For YTl (CsCl type), the share of Tl replaced by Zn is changed until the volume per atom comes to 22.5 Å³, within 0.3 Å³. Method: PBEsol. Program: Quantum ESPRESSO. Runs are available only at 0, 33.3, 66.7 and 100 %.

Run 1 at 0 % gives 26.0 Å³.
Since the first value was too high and came from an end setting, the search can only move one way. It moves to 33.3 %, which gives 24.7 Å³.
A straight line through the two latest runs meets the target at about 90 %. At 100 %, the nearest setting, the run gives 21.8 Å³.
The runs at 33.3 % and 100 % are on either side of the target. The next one is at 66.7 % and gives 23.3 Å³.
Result: no setting found. The target, 22.5 Å³, sits between the values for the neighbouring settings 66.7 % and 100 %. 100 % is nearest with 21.8 Å³. A linear estimate places 22.5 Å³ at about 84 %.